Looking through crystals of four elements for a given density

We search 10 crystals of four elements for a density of 10.0 g/cm³, within 0.2 g/cm³, calculating one candidate at a time with SevenNet-0 in SevenNet 0.13.0. For each candidate, the mean atomic mass is already known. Here it is:

| candidate | mean atomic mass (u) |
|---|---|
| Zr2Cr2SiC3 (P3m1) | 43.82 |
| Ca2ZrRuO6 (Fm-3m) | 36.84 |
| Ca3BPO3 (P6_3/mmc) | 26.25 |
| YScTi2O6 (P3m1) | 32.56 |
| BaNa3LuSe4 (P-43m) | 77.46 |
| HfCd2SnO6 (R3) | 61.80 |
| ZnHgTeS (R3m) | 106.41 |
| Al4NiIr2Ru (R-3m) | 81.52 |
| NaNbSO2 (P4/mmm) | 35.99 |
| SiGeSn2O8 (Immm) | 38.84 |

Earlier results for crystals of four elements show that those with a higher mean atomic mass mostly have a higher density. We use that to pick which candidate to try.

1. We begin with NaNbSO2 and get 3.8 g/cm³.
2. That is too low, so we pick a crystal with a higher mean atomic mass: Al4NiIr2Ru, at 81.52 u, which gives 10.1 g/cm³.

This crystal meets 10.0 g/cm³, and we need to look no further.